How the biaxial strain in the (001) plane can bring MgGeN2 (Pna2_1) to a wanted density

At which biaxial strain in the (001) plane does the density of MgGeN2 (Pna2_1) come to 4.60 g/cm³, within 0.01 g/cm³? This question is answered here with PET-OMat-S+D3(BJ) calculations in UPET. Only the settings -3, -2, -1 and 0 % were available for the runs.

At -1 %, the first calculation gives 4.46 g/cm³.

It is known that stretching a crystal usually lowers its density. As the current value was too low, this pointed towards -3 %, and that run returned 4.60 g/cm³.

This value is sufficiently close to the target, and so no further runs were needed.